Goal: a degree of spin polarisation near the Fermi level of 54.66 %, to within 3.00 %. The candidates are 9 crystals of three elements. LDA calculations in SIESTA 5.4.2 are run for one at a time. Structure relaxation was done separately, with rVV10. Known beforehand is the mean atomic mass of each candidate:

```
candidate,structure,mean atomic mass (u)
VPt2S6,C2/m,70.4
Mn2Pb2Te5,P-3m1,129.1
IrMoSe4,P2/m,100.7
Cr2Pb2Te5,P-3m1,128.5
V2Pb2Te5,P-3m1,128.3
CrPS3,C2/m,35.8
Pt2MoS6,C2/m,75.4
CoPd5I2,I4/mmm,105.6
MnPSe3,C2/m,64.6
```

Earlier results for crystals of three elements show a trend. Those with a higher mean atomic mass mostly have a higher degree of spin polarisation near the Fermi level. This guides the choice.

We start with V2Pb2Te5. The result is 92.45 %.

Above target, so the search turns to a lower mean atomic mass. IrMoSe4 has 100.7 u and gives 23.08 %.

By a straight line through the last two points, the target needs a mean atomic mass near 113.3 u. CoPd5I2 is closest, at 105.6 u, and gives 55.05 %.

That is close enough to 54.66 %. The search ends after three runs.